This workflow looks for the pressure that brings the change in volume per atom of Ge7Pb (P3m1) to -4.579 %, with a tolerance of 0.200 %. The calculations use PBEsol in the unnamed plane-wave code. The set of settings for which runs can be carried out is fixed to 1, 2, 3 and 4 GPa.

At 4 GPa, the first calculation gives -5.831 %. Because the first run was made at an extreme setting and came out too low, every remaining choice lies on one side of it. The workflow therefore moves to 2 GPa, and this run returns -3.159 %.

The last two results define a straight line that reaches the target at about 3.1 GPa. Since the closest setting available is 3 GPa, the next run uses it and gives -4.546 %. This result is within the tolerance, so the search ends here.